**Finding the pressure at which PdO2 (rutile) reaches a target volume per atom**

The question addressed here is the pressure needed for the volume per atom of PdO2 (rutile) to reach 11.04 Å³ within 0.02 Å³. It is answered by PW91 calculations run in SIESTA. Calculations are available only at 0, 2, 4 and 8 GPa.

At 0 GPa, the starting point, the value is 11.14 Å³.

It is known that pressure lowers the volume per atom. Given a result that is too high, the search continued with 2 GPa, which gave 11.03 Å³.

This satisfies the tolerance around the target 11.04 Å³, and the search concludes after two runs.

An interpolation between the calculated points puts exactly 11.04 Å³ at about 1.82 GPa.